## Screening crystals of space group Cmmm for a target minimum direct gap

The search covers 8 crystals of space group Cmmm. Sought: a minimum direct gap of 2.9 eV within 0.1 eV, calculated with TM in VASP 6.6.1, one candidate per run.

Earlier calculations give the following mean nearest-neighbour distance for the candidates.

\begin{tabular}{lr}
\hline
candidate & mean nearest-neighbour distance (Å) \\
\hline
ZrSi3O8 & 1.817 \\
TiSi3O8 & 1.797 \\
KTaO3 & 2.142 \\
Si3GeO8 & 1.784 \\
YSc2InN4 & 2.314 \\
Si3SnO8 & 1.810 \\
Pb4TeSe3 & 3.077 \\
Sc2AlInN4 & 2.171 \\
\hline
\end{tabular}

For crystals of space group Cmmm, mean nearest-neighbour distance and minimum direct gap have mostly moved in opposite directions in earlier results: a larger mean nearest-neighbour distance, a smaller minimum direct gap. Candidates are picked accordingly.

First candidate: Si3SnO8, with a minimum direct gap of 3.6 eV. The result is too high. The next candidate is KTaO3, with a larger mean nearest-neighbour distance of 2.142 Å. It gives 2.8 eV. That matches the target within tolerance. The search ends with this crystal.